For Si9Sn5 (R3m), we look for the strain along [11-20] under uniaxial stress that brings the uniaxial stress to 1.05 GPa, within 0.20 GPa. The runs are done with PBE in the unnamed plane-wave code. Runs can only be done at -2.4, -1.2, +1.2 and +2.4 %. Nothing in between is available.

At −1.2 %, the first calculation yields −1.21 GPa. The value so far is too low. Since more stretching needs more tensile stress, the next run moves to +1.2 %, which gives 1.15 GPa. That is close enough to the target of 1.05 GPa, so the search stops here after two runs. For exactly 1.05 GPa, interpolation between the runs suggests about +1.10 %.